### Selection among crystals of space group R-3m that contain lead by elastic constant C11

Among 10 crystals of space group R-3m that contain lead, we seek one with an elastic constant C11 of 55 GPa within 2 GPa. The elastic constant C11 is calculated for one candidate at a time with SevenNet-l3i5 in SevenNet 0.13.0. The formation energy of each candidate, known from earlier calculations, is listed below.

```
candidate   formation energy (eV/atom)
Cs2Pb3Bi                         -0.22
ZnPbS2                           -0.47
ZnPbTe2                          -0.26
Li4Zn2SnPb                       -0.24
SrPbF4                           -3.21
Ca3La3Pb2                        -0.39
CaPbF4                           -3.19
Li4Cd2SnPb                       -0.31
BaPbF4                           -3.17
ZnPbSe2                          -0.46
```

As earlier results for crystals of space group R-3m that contain lead show, candidates whose formation energy is higher usually have an elastic constant C11 that is lower. The search is steered by this trend.

1. The first candidate is Li4Cd2SnPb, with a calculated elastic constant C11 of 48 GPa.
2. This result is too low, so a crystal with a lower formation energy is chosen next: ZnPbS2, with a formation energy of -0.47 eV/atom. It gives 65 GPa.
3. With the result too high, Ca3La3Pb2 is selected for its higher formation energy (-0.39 eV/atom). Its calculated value is 54 GPa.

With this result, the desired crystal has been found after three runs in total.